I look for the strain along [001] under uniaxial stress at which the maximum zone-centre phonon frequency without LO shift of NiAs2 (C2/c) comes to 306 cm⁻¹, within 1 cm⁻¹, using PBE in SIESTA 5.4.2. My calculations cover 0, +1, +2 and +3 % and nothing else.

My first run is at 0 % and yields 309 cm⁻¹. At the extreme setting used first, the computed value is too high. The remaining settings lie on a single side, and +1 % is taken next. It gives 306 cm⁻¹. With this, the search is done. The result is within the tolerance, and it took two runs.